The target is a volume per atom of 12.223 Å³ for Hf5C2N3 (R-3m), within 0.040 Å³, and the setting to find is the biaxial strain in the (0001) plane. The runs used PBE in VASP 6.6.1. We can only run the calculations at -2.4, -1.2, 0, +1.2 and +2.4 %.

I started at -1.2 %, which gives 11.835 Å³. The value so far is too low. Since stretching a crystal usually gives it more volume, the next run was 0 %, which gave 12.036 Å³. From a straight line through the last two points, the target falls at about +1.1 %. At +1.2 %, the nearest setting, the result is 12.240 Å³. This meets the target of 12.223 Å³ within the tolerance, and the search stops after three runs.